The aim is to find the pressure at which MgZn2CdO4 (P3m1) has a mean nearest-neighbour distance of 1.965 Å, within 0.003 Å. Method: MACE-MPA-0+D3(BJ) in MACE 0.3.16. The search is limited to 0, 4, 8 and 16 GPa, as runs at other settings are not possible.

First run: 0 GPa, result 2.004 Å. The value so far is too high. Since pressure usually brings the atoms closer together, the next setting is 4 GPa. It gives 1.984 Å. By a straight line through the last two points, the target lies at about 7.8 GPa. 8 GPa is the nearest setting and gives 1.967 Å. The result lies within the tolerance, so no further run is needed.

All runs described above are collected here in the order of execution.

```
pressure (GPa)	mean nearest-neighbour distance (Å)
0	2.004
4	1.984
8	1.967
```